Screening of crystals that contain aluminium for a specified elastic constant C33

To determine which of 14 crystals that contain aluminium has an elastic constant C33 of 205.55 GPa (tolerance 20.00 GPa), successive r2SCAN+rVV10 calculations were performed in the unnamed code, one candidate at a time. The mean nearest-neighbour distance of each candidate, as obtained in earlier calculations, appears in the table below.

```
candidate           mean nearest-neighbour distance (Å)
AlGaCu2O4 (P-3m1)                                 1.873
ScAlGa2O6 (P-6m2)                                 1.945
GaAlP2 (P3m1)                                     2.359
AlGa2In2P5 (I-4m2)                                2.420
Al2O3 (R-3c)                                      1.854
Al2S3 (R-3c)                                      2.370
HfAl2SnO6 (P4/mmm)                                1.973
GaAlAs2 (P-4m2)                                   2.449
GaAlN2 (P3m1)                                     1.903
Al4TeSe2S (P3m1)                                  2.471
HfAl2PbO6 (P4/mmm)                                1.977
AlN (P-6m2)                                       1.806
Al4Se3S (P3m1)                                    2.413
AlGa5N6 (P3m1)                                    1.926
```

Earlier data for crystals that contain aluminium suggest that the mean nearest-neighbour distance and the elastic constant C33 vary in opposite directions: where the mean nearest-neighbour distance is larger, the elastic constant C33 is mostly lower. The choice of candidates followed this pattern. For the first candidate, AlGa5N6, the calculation gave 406.24 GPa. To lower the value, a candidate with a larger mean nearest-neighbour distance was selected. GaAlP2, with 2.359 Å, gave 196.14 GPa. As the value lies within the tolerance, this is the crystal sought, found after two runs.